Target maximum zone-centre phonon frequency without LO shift: a search among crystals that contain lead

Target: a maximum zone-centre phonon frequency without LO shift of 113.5 cm⁻¹, within 20.0 cm⁻¹, among 10 crystals that contain lead. Candidates are calculated sequentially with PET-OMat-S in UPET 0.3.1. Each candidate's mean nearest-neighbour distance has already been calculated. The values are summarised in the table below.

```
candidate,structure,mean nearest-neighbour distance (Å)
HfPb,CsCl type,3.1460
Cs2Pb2I3Br3,Pmmm,3.3180
ThIrPb,P-62m,2.9661
SiGePb2,R3m,2.7412
BePbSeS,Pmm2,2.3845
Si4SnPbC4,P3m1,2.0119
Pd5Pb3,Pbam,2.7861
GaPb3,Fm-3m,3.3735
PbSb,P4/mmm,3.1538
SnPb4Se5,I4/mmm,3.0702
```

Earlier results for crystals that contain lead show that those with a larger mean nearest-neighbour distance mostly have a lower maximum zone-centre phonon frequency without LO shift, and this guides the choice of the next candidate.

1. The first candidate is Pd5Pb3, with a calculated maximum zone-centre phonon frequency without LO shift of 167.3 cm⁻¹.
2. Since the value is too high, SnPb4Se5 is tried next because of its larger mean nearest-neighbour distance of 3.0702 Å. Its result is 138.4 cm⁻¹.
3. From the last two results, a linear estimate places the target at about 3.3150 Å in mean nearest-neighbour distance. Among those left, Cs2Pb2I3Br3 is nearest, with 3.3180 Å, and returns 109.2 cm⁻¹.

The value is close enough to 113.5 cm⁻¹, so this is the crystal required.